Looking for the share of N replaced by As that puts the volume per atom of InAlN2 (P3m1) at 14.314 Å³ to within 0.500 Å³, using PBEsol calculations in VASP 6.6.1. The available settings are limited to 0, 12.5, 50, 75 and 100 %, and the answer must be sought among these.

Run 1 at 0 % gives 12.908 Å³. First run was at the edge of the available settings, and the value fell short. That leaves only settings on one side to try. Running 12.5 % next: 14.205 Å³. Close enough to 14.314 Å³, so we're done.